The aim is to find, among 11 crystals of space group Pmm2, one with a Debye temperature of 485.54 K within 10.00 K. Candidates are calculated one at a time with PET-OMat-S in UPET.

Values of mean nearest-neighbour distance from prior calculations are available for all candidates:

| candidate | mean nearest-neighbour distance (Å) |
|---|---|
| Mg2Zn2Te3S | 2.57 |
| TaNb3Sb2As2 | 2.70 |
| Mn2Ni4PdPt | 2.55 |
| Mg2Hg2Te3S | 2.68 |
| Mg2Cd2Te3S | 2.67 |
| CoCuPdSn | 2.70 |
| BaSrAl2Pt2 | 2.82 |
| TaNb3P4 | 2.55 |
| Zn3Ag3Sn2 | 2.83 |
| Al6Sb5P | 2.59 |
| Co7Ni | 2.47 |

For crystals of space group Pmm2, previous results indicate that the Debye temperature is mostly lower where the mean nearest-neighbour distance is larger. Candidates are chosen accordingly.

1. The calculation for TaNb3Sb2As2, the first candidate, gives a Debye temperature of 343.77 K.
2. The value lies below the target. The next candidate has a smaller mean nearest-neighbour distance: Al6Sb5P, at 2.59 Å, which gives 300.86 K.
3. Contrary to expectation, the result for Al6Sb5P moved away from the target. This shows that the mean nearest-neighbour distance alone is not decisive. The search proceeds. Since the result is too low, Co7Ni is chosen next for its smaller mean nearest-neighbour distance of 2.47 Å. The result is 483.74 K.

This crystal is the one sought, and the search ends here.